This search asks which of 14 crystals that contain mercury reaches an effective electron mass of 0.209 mₑ, within 0.020 mₑ. The effective electron mass is computed for a single candidate at each step, with r2SCAN in VASP.

Earlier calculations give the band gap of each candidate, listed below.

```
candidate       structure  band gap (eV)
Cd4HgSe5             Imm2          0.619
Ga2HgS4              Aem2          1.442
Rb4HgP2              R-3m          1.055
Na2HgS2            I4/mmm          1.939
K2Hg3Ge2S8             C2          1.823
Zn4HgTe5              I-4          1.263
HfCu2HgSeS3            Cm          0.707
Mg3Hg3SeS5           P3m1          0.493
HgPb3Te4              R3m          0.696
Mg3Zn2HgSe2S4          Cm          1.786
HgPbSe2              P3m1          0.641
Mg2ZnHgTe3S          Pmm2          1.028
CsHgAs3O6              R3          1.899
ZnCd6Hg3Te8Se2         C2          0.506
```

In earlier results for crystals that contain mercury, band gap and effective electron mass mostly rise together: a larger band gap tends to mean a larger effective electron mass.

For CsHgAs3O6, the first candidate, we obtain 1.018 mₑ. We need to come down, so we try a smaller band gap: Mg3Hg3SeS5 at 0.493 eV, which gives 0.120 mₑ. From a straight line through the last two points, the target should sit at a band gap of about 0.632 eV. HgPbSe2, at 0.641 eV, is the closest one left and gives 0.149 mₑ. The last two results, joined by a straight line, call for a band gap of about 0.947 eV. We take Mg2ZnHgTe3S, the nearest remaining match at 1.028 eV, and get 0.147 mₑ. The result for Mg2ZnHgTe3S moved away from the target, against the rule of thumb, so the band gap is not all that counts. The search goes on. With the result below the target, the next choice is Zn4HgTe5, which has a larger band gap of 1.263 eV. Its result is 0.091 mₑ. Against expectation, Zn4HgTe5 ends up further from the target. The band gap is only part of the picture, and the search continues. Since the result is below the target, we pick a crystal with a larger band gap, namely Ga2HgS4 (1.442 eV). It gives 0.206 mₑ. That lies close enough to 0.209 mₑ, so this is the crystal the search was meant to find.